At what share of Ti replaced by Zr does HfTi3NbN5 (Imm2) reach a density of 8.13 g/cm³, to within 0.04 g/cm³? To find out, we run r2SCAN calculations in VASP at several settings. The settings available for a run are 0, 33.3, 66.7 and 100 %, and nothing in between.

We start at 0 % and get 7.87 g/cm³. With the first run at the end of the range already too low, every remaining candidate lies on one side. The workflow picks 66.7 % and obtains 8.46 g/cm³.

The last two results, joined by a straight line, point to about 29 %. Running at the nearest available setting, 33.3 %, gives 8.16 g/cm³. The result falls within the tolerance, which completes the search.